For GaN (zinc blende), we look for the strain along [110] under uniaxial stress at which the mean nearest-neighbour distance comes to 1.9427 Å within 0.0005 Å. All runs use HSE06 and are done in VASP 6.6.1. Runs can be done at -1.6, -0.8, 0, +0.8 and +1.6 %, but not at any setting in between or beyond.

The search begins at 0 %, with a result of 1.9473 Å.

So far the value is too high. Since stretching a crystal usually moves its atoms apart, the next setting to try is -0.8 %, which gives 1.9427 Å. That falls close enough to 1.9427 Å, and the search is done.